At which biaxial strain in the (010) plane does the minimum direct gap of Cs3I2Br (C2/m) come to 5.00 eV, to within 0.01 eV? We answer this question with HSE06@PBE calculations in GPAW 26.7.0. Before these calculations, the structures were relaxed with a different method, PBEsol. Calculations are available only at the following settings: 0, +1, +2 and +3 %.

The first run, at +1 %, gives 4.92 eV. The result lies below the target. To learn in which direction to move, we make a second run at +2 % and obtain 4.84 eV. From a linear estimate based on the last two runs, the target should be reached at about 0.0 %. The run at 0 %, the nearest possible setting, gives 5.00 eV. At 0 % we obtain 5.00 eV, which is within the required tolerance of the target. This concludes the search after three runs.